Using the unnamed code and PBEsol, we search for the pressure at which GePb3C2 (P3m1) reaches a lattice parameter c of 22.0189 Å within 0.0200 Å. Calculations are available only at the following settings: 0, 1, 2 and 3 GPa.

A first calculation at 1 GPa returns 22.1331 Å. So far the result is too high. We know that pressure usually shortens the lattice parameters. Following that, the next run uses 3 GPa and yields 21.9680 Å. From a linear estimate based on the last two results, the target lies near 2.4 GPa. At 2 GPa, the closest setting, the result is 22.0472 Å. The settings 2 GPa and 3 GPa are neighbours, and the target of 22.0189 Å lies between their results, yet neither result is close enough. The nearer one is 2 GPa, with 22.0472 Å. A straight line between the two results reaches the target at about 2.4 GPa.